**Finding the right biaxial strain in the (001) plane for a chosen volume per atom in Zr3HfO8 (P-4m2)**

At what biaxial strain in the (001) plane does the volume per atom of Zr3HfO8 (P-4m2) reach 11.653 Å³, to within 0.020 Å³? Calculations with PW91 in SIESTA answer the question. The choice is limited, as the calculations can be carried out only at -0.8, 0, +0.8 and +1.6 %.

At +1.6 %, the starting point, the result is 11.808 Å³.

Because stretching a crystal usually gives it more volume, a value that is too high points towards +0.8 %. Running that setting yields 11.659 Å³.

That lies within the tolerance, and no further runs are needed.